The task is to find, among 10 crystals of space group P4_2/mmc, a crystal with a Debye temperature of 484.83 K, within 7.00 K. Each candidate is calculated in turn with r2SCAN in VASP 6.6.1. Earlier work has given us the mean nearest-neighbour distance for all candidates, shown in the following table.

| candidate | mean nearest-neighbour distance (Å) |
|---|---|
| PbO | 2.387 |
| SnSe | 2.808 |
| PdSe | 2.450 |
| NiO | 1.869 |
| AgO | 2.131 |
| NiS | 2.187 |
| PdS | 2.330 |
| CuO | 1.936 |
| PdO | 2.034 |
| PtS | 2.322 |

Earlier results for crystals of space group P4_2/mmc show that those with a larger mean nearest-neighbour distance mostly have a lower Debye temperature. We use this to guide the choice. The search begins with PbO, which gives 156.16 K. The value falls short, so we look for a smaller mean nearest-neighbour distance. CuO has 1.936 Å and gives 293.92 K. With the result below the target, the next choice is NiO, which has a smaller mean nearest-neighbour distance of 1.869 Å. Its result is 483.78 K. That meets the target of 484.83 K, and this crystal is the one we were after.